The question is at which pressure the volume per atom of Cu2O (Pn-3m) reaches 11.7 Å³, within 0.1 Å³. I answered it with rigid-ion Morse calculations in LAMMPS 22 Jul 2025. You can't pick an arbitrary value here. Runs are possible only at 0, 4, 8 and 16 GPa.

Starting at 0 GPa, the run gives 13.0 Å³. At this point the result is too high. The physics helps here: pressure lowers the volume per atom. So 8 GPa is the sensible next step, and it returns 12.2 Å³. Fitting a straight line to the last two runs suggests 13.0 GPa. The closest setting on offer is 16 GPa, and the result is 11.7 Å³. That meets the target within the tolerance, and the search ends here.

Here is the full list of runs, in the order I ran them:

| pressure (GPa) | volume per atom (Å³) |
|---|---|
| 0 | 13.0 |
| 8 | 12.2 |
| 16 | 11.7 |